Target density of states near the Fermi level in crystals that contain platinum

Target: a density of states near the Fermi level of 0.269 states/eV per atom, within 0.040 states/eV per atom. Candidates: 12 crystals that contain platinum. Method: r2SCAN-L in VASP 6.6.1, one candidate at a time. The following table gives the known mean nearest-neighbour distance of the candidates. All values are from earlier calculations.

```
candidate,structure,mean nearest-neighbour distance (Å)
PtSi2,Pnnm,2.3898
AuPt3,Cmmm,2.8273
PtGe2,Pnnm,2.5258
Pt4SiGe,P4/mmm,2.4966
TiPt,R-3m,2.7586
Ni2Pt2SiGe,P4mm,2.3571
Ta3Pt,Pm-3n,2.6688
FePt,P4/mmm,2.6964
PtRu,CsCl type,2.6953
TiCu4Pt,F-43m,2.5281
Pt7Sn,Fm-3m,2.8405
V7Pt,Im-3m,2.5974
```

For crystals that contain platinum, earlier results link the two properties. Those with a larger mean nearest-neighbour distance mostly have a higher density of states near the Fermi level. The next candidate is chosen on this basis. The first candidate is TiCu4Pt. Its density of states near the Fermi level comes out as 0.420 states/eV per atom. This is too high. So a crystal with a smaller mean nearest-neighbour distance is next: Pt4SiGe, with 2.4966 Å. It gives 0.273 states/eV per atom. This crystal meets the target of 0.269 states/eV per atom. The search ends here.